Crystals that contain phosphorus screened for a target density

This search covers 11 crystals that contain phosphorus. The goal is a density of 5.4 g/cm³, within 0.1 g/cm³. Candidates are calculated one at a time with PBEsol in SIESTA 5.4.2.

For all candidates, the mean atomic mass is known in advance. It is listed below.

| candidate | structure | mean atomic mass (u) |
|---|---|---|
| BP | wurtzite | 20.89 |
| PO2 | fluorite | 20.99 |
| SrCd2P2 | P-3m1 | 74.88 |
| Al4SbAs2P | Cm | 51.31 |
| HfMoP2 | Imm2 | 84.10 |
| Ba2ZnBiP | Ima2 | 116.00 |
| NiSi2P3 | Imm2 | 34.63 |
| NaLi2P | Heusler | 16.96 |
| In3BP4 | Pmmm | 59.90 |
| Ga2InAs2P | Imm2 | 72.51 |
| Al2B2PN3 | Pm | 18.57 |

Earlier data on crystals that contain phosphorus help here. In these, the density is mostly higher where the mean atomic mass is higher. This tells us which candidate to try.

We start with NiSi2P3. The result is 3.3 g/cm³.

Too low. We move to a higher mean atomic mass and choose Ga2InAs2P (72.51 u). The result is 5.0 g/cm³.

A linear estimate from the last two results points to a mean atomic mass near 81.42 u. The closest remaining candidate is HfMoP2 (84.10 u). The result is 8.9 g/cm³.

By a straight line through the last two results, we need a mean atomic mass of about 73.70 u. SrCd2P2 has 74.88 u, the nearest value left. Its result is 5.4 g/cm³.

The tolerance is met. We have found the crystal we were looking for.